Out of 11 films with (110) faces, the goal is one with an electron affinity of 4.102 eV, within 0.100 eV. Candidates are calculated one after another with HSE06+D3(BJ) in VASP. The crystal structures were relaxed beforehand with PBE, not with the method used for these values.

For each candidate, the band gap is known from earlier work. The table lists them.

| candidate | crystal structure | film | band gap (eV) |
|---|---|---|---|
| KBH4(110) | F-43m | 11.9 Å | 6.384 |
| AlAs(110) | zinc blende | 12.2 Å | 1.718 |
| HgSe(110) | zinc blende | 11.1 Å | 0.950 |
| CsCl(110) | rock salt | 7.5 Å | 5.001 |
| SrTe(110) | rock salt | 11.9 Å | 2.167 |
| Al5As3P2(110) | – | 10 Å, P at the surface | 1.458 |
| InAs(110) | zinc blende | 10.9 Å | 1.178 |
| CuCl(110) | zinc blende | 9.6 Å | 2.701 |
| InSb(110) | zinc blende | 9.3 Å | 1.288 |
| LuN(110) | rock salt | 10.1 Å | 1.559 |
| Al5Sb2As3(110) | – | 10 Å, Sb at the surface | 0.888 |

Earlier results for films with (110) faces show that those with a larger band gap mostly have a smaller electron affinity. That is a useful guide when choosing the next candidate.

The calculation for CuCl(110), the first candidate, gives 3.769 eV. Too low. A smaller band gap should help, so AlAs(110) is next, with a band gap of 1.718 eV, and it gives 4.088 eV. So this crystal is the one, found after two runs.